The volume per atom of Al2CS (R3m) as the biaxial strain in the (0001) plane is varied

We want to know the biaxial strain in the (0001) plane for which the volume per atom of Al2CS (R3m) comes to 14.6 Å³ within 0.1 Å³. Calculations with PBEsol, carried out in CP2K 2026.2, will tell us. You are limited to the settings -3.6, -2.4, -1.2 and 0 %, and no runs can be made at values in between.

As a starting point we take 0 %, and the result is 15.5 Å³. Since the value is too high and stretching a crystal usually gives it more volume, there is no need to test settings on the other side. The next run, at -2.4 %, produces 14.9 Å³. A linear estimate from the last two runs puts the target at roughly -3.6 %. The nearest setting available is -3.6 %, which gives 14.6 Å³. This meets the target of 14.6 Å³ within the tolerance, and the search is complete.